Using VASP with r2SCAN+D4, we locate the strain along [11-20] under uniaxial stress at which AlAs (wurtzite) reaches a band gap of 1.770 eV to within 0.020 eV. The available settings are limited to -3.6, -2.4, -1.2 and 0 %.

Our starting point is 0 %, with a result of 2.122 eV. Since the first run starts from the edge of the range and gives too high a value, the search can only move one way. The run with -2.4 % follows and gives 1.906 eV. A linear estimate from the last two runs places the target near -3.9 %. We run the closest available setting, -3.6 %, and obtain 1.782 eV. This lies within the tolerance of the target, and the search ends here.